The mean nearest-neighbour distance should be 2.5773 Å, within 0.0400 Å. Candidates: 12 crystals that contain tin, calculated in turn with PBEsol in VASP.

Each candidate's mean atomic mass is known in advance, as follows:

| candidate | mean atomic mass (u) |
|---|---|
| BaAl2SnO6 (R32) | 40.60 |
| SnC3O8 (Cmmm) | 23.56 |
| MgZnGeSnO6 (R3) | 37.70 |
| Sn4Pb6Te6Se3S (C2) | 137.63 |
| CoRuSn4 (P4/mmm) | 105.81 |
| CaSnN2 (R-3m) | 46.70 |
| MgSnP2C2 (Pmm2) | 38.16 |
| BaCuSnS4 (I4mm) | 63.98 |
| Zn4SnO5 (I-4) | 46.02 |
| Ni2AuSn (Cmcm) | 108.27 |
| Ag3Sn (P6_3/mmc) | 110.58 |
| PdSnSb2 (R3m) | 117.16 |

The choice of candidates follows a trend seen earlier for crystals that contain tin. Those with a higher mean atomic mass mostly have a larger mean nearest-neighbour distance.

Starting with PdSnSb2: 2.6484 Å.

Too high, so a crystal with a lower mean atomic mass is next: Ag3Sn (mean atomic mass 110.58 u). It gives 2.9205 Å.

Ag3Sn went the wrong way despite its mean atomic mass, so the mean atomic mass alone does not decide. Continuing. To bring the value down, BaCuSnS4 is chosen for its lower mean atomic mass (63.98 u). Result: 2.5823 Å.

The result is close enough to 2.5773 Å, and the search ends with this crystal.